### Finding the biaxial strain in the (010) plane that gives MgZn2O3 (Cm) a target mean nearest-neighbour distance

Using PBE in VASP, we seek the biaxial strain in the (010) plane for which the mean nearest-neighbour distance of MgZn2O3 (Cm) comes to 1.9880 Å, allowing a tolerance of 0.0009 Å. Runs were possible at -1, 0, +1 and +2 % and at no other settings, which limits the question to these points.

At +2 %, the initial run gives 2.0072 Å.

The value so far was too high. Because stretching a crystal usually moves its atoms apart, the next run used 0 %, which gave 1.9939 Å.

A straight line through the last two runs reaches the target at about −0.9 %. The nearest available setting is −1 %, which gives 1.9883 Å.

The result falls within the tolerance, which ends the search after three runs.